For WMoS4 (single layer), the biaxial strain in its plane giving a band gap of 1.58 eV within 0.02 eV is searched for, using PBE as implemented in SIESTA. The settings considered here are restricted to -1, -0.5, 0, +0.5 and +1 %.

At 0 %, a value of 1.70 eV is obtained. The result exceeds the target. A second run, at +0.5 %, is needed to establish the direction, and it gives 1.58 eV. The search ends at +0.5 %, which gives 1.58 eV and satisfies the target, after two runs.